Search among crystals of space group P2/m for a wanted maximum atomic spin moment

The question was which of 13 crystals of space group P2/m would give a maximum atomic spin moment of 1.13 μB, with a tolerance of 0.09 μB. Candidates were calculated one after the other with PBE in SIESTA 5.4.2. Earlier calculations had given the volume per atom for every candidate. The values were as follows.

```
candidate  volume per atom (Å³)
NaCrWS4                  20.151
Ni3Pt                    12.480
FeNiPdPt                 13.689
CoCu2Ag                  13.333
TiTa2VO8                 11.388
TiV3O8                   10.192
NaNbCrS4                 20.734
Fe2NiPt                  12.836
TiTa3O8                  11.722
Hf2TiVN4                 10.685
Hf2TiCrN4                10.576
NaCrTeS4                 24.209
FeCoNiPt                 12.588
```

The choice of the next candidate followed earlier results for crystals of space group P2/m, in which a larger volume per atom was mostly accompanied by a larger maximum atomic spin moment.

The first candidate was FeCoNiPt, whose maximum atomic spin moment came out at 2.91 μB. Because the last result was too high, TiV3O8, with a smaller volume per atom of 10.192 Å³, was calculated next and gave 1.16 μB. With this result close enough to 1.13 μB, the search among the crystals was complete.